## Finding the pressure at which Zn2Cd3HgTe6 (P3m1) reaches the wanted lattice parameter a

The question here is at which pressure the lattice parameter a of Zn2Cd3HgTe6 (P3m1) reaches 4.3615 Å, within 0.0090 Å. I answered it with PET-MAD-S 1.6 calculations in UPET. Keep in mind that we can run it at 0, 1.5, 3, 4.5 and 6 GPa, and at no other setting.

The first run, at 0 GPa, gave 4.5118 Å.

The value so far is too high. Since pressure usually shortens the lattice parameters, the next setting belongs on the side that corrects this, so I tried 3 GPa, which gives 4.4058 Å.

A linear estimate from the last two runs gives about 4.3 GPa. The next run was therefore at 4.5 GPa, the nearest available setting, with a result of 4.3618 Å.

This result is close enough to 4.3615 Å, so no further runs are needed. The search took three runs in total.